The task is to find the biaxial strain in the (001) plane at which BaClF (P4/nmm) has a band gap of 6.892 eV, within 0.006 eV. Calculations with HSE06@PBE in GPAW 26.7.0 provide the answer. A separate PBEsol relaxation fixed the crystal structures before this step. Only the settings 0, +0.75, +1.5 and +2.25 % are available for runs.

You start at +0.75 % and obtain 6.855 eV. That is too low, and one run does not show which way to go, so the second run uses +2.25 %. It gives 6.925 eV. A straight line through the two latest points meets the target at roughly +1.54 %. At +1.5 %, the nearest setting, the result is 6.890 eV. With this result the search is complete.